The target was a longitudinal speed of sound of 4.571 km/s for Si (diamond), with a tolerance of 0.100 km/s, and the setting to find was the share of Si replaced by Ge. All runs used PET-MAD-S 1.6 in UPET 0.3.1. The set of settings open to calculation was 0, 25, 62.5, 87.5 and 100 %, and nothing else.

Starting at 25 %, I got 6.975 km/s.
This was too high. With only one result I could not tell which way to move, so the second run was at 0 %, giving 8.355 km/s.
A straight line through the last two runs reached the target at about 69 %. The nearest available setting was 62.5 %, which gave 5.626 km/s.
Drawing a straight line through the last two results put the target at roughly 87 %, so I ran the closest available setting, 87.5 %. It gave 4.885 km/s.
A linear estimate from the previous two points gave about 98 %. I ran the nearest available setting, 100 %, which gave 4.532 km/s.
Since that was close enough to 4.571 km/s, no further runs were needed.